## Tuning the band gap of B6O (R-3m) by strain along [0001] under uniaxial stress

At which strain along [0001] under uniaxial stress does B6O (R-3m) have a band gap of 1.98 eV, to within 0.01 eV? We address this with LDA calculations in GPAW. All calculations start from structures that r2SCAN had already relaxed. The set of possible settings was limited to -4.5, -3, -1.5 and 0 %.

The starting point is 0 %. It gives 1.91 eV. Since the first setting lies at one end of the range, a result that is too low leaves only one side open. The search moves to −1.5 %. This run gives 1.95 eV. By a linear estimate, the target lies at roughly −2.6 %. The run is made at −3 %, the nearest available setting. It returns 1.98 eV. The tolerance is met, and the search stops after three runs.